Our question: at what biaxial strain in the (001) plane does the mean nearest-neighbour distance of ZrTiSi4 (Amm2) reach 2.57 Å, within 0.01 Å? We answer it with PBEsol calculations in VASP 6.6.1. The answer must come from the settings we can actually run. Those are 0, +1, +2 and +3 %, and only those.

Our starting point is +1 %. There the value is 2.55 Å. We are too low at the moment. Recall that stretching a crystal usually moves its atoms apart. This points us to +3 %, which gives 2.59 Å. Fit a straight line to the last two points. The target falls at roughly +2.0 %. So we run at +2 %, the nearest setting. We get 2.57 Å. That is within the tolerance, so the search ends.